### Search over biaxial strain in the (0001) plane for the band gap of La2O3 (P-3m1)

La2O3 (P-3m1): vary biaxial strain in the (0001) plane until the band gap is 4.318 eV (tolerance 0.008 eV). Calculated with r2SCAN using Quantum ESPRESSO. Before the runs, all structures had been relaxed with PBE. Runs are available only at -0.5, 0, +0.5 and +1 %.

Initial setting 0 %, result 4.280 eV. Value too low. Probe at +0.5 % to find the direction: 4.223 eV. Estimate by straight line: -0.33 %. Next run at -0.5 %: 4.318 eV. The result is close enough to 4.318 eV. Search ends.